**What biaxial strain in the (100) plane gives YbScSi2 (Amm2) the volume per atom we want?**

The aim is to find the biaxial strain in the (100) plane that gives YbScSi2 (Amm2) a volume per atom of 20.76 Å³, within 0.04 Å³. This is worked out with a series of calculations using PBE in VASP. The choice is limited to the settings that can actually be calculated, namely -0.75, 0, +0.75 and +1.5 %.

The search opens at +1.5 %, with a result of 20.98 Å³. With the current value too high, we can use a simple physical fact. Stretching a crystal usually gives it more volume. Following this, the search moves to 0 % and obtains 20.50 Å³. A straight line through the last two runs reaches the target at about +0.81 %. The nearest available setting is +0.75 %, which gives 20.74 Å³. That is within the tolerance, so the search ends here after three runs.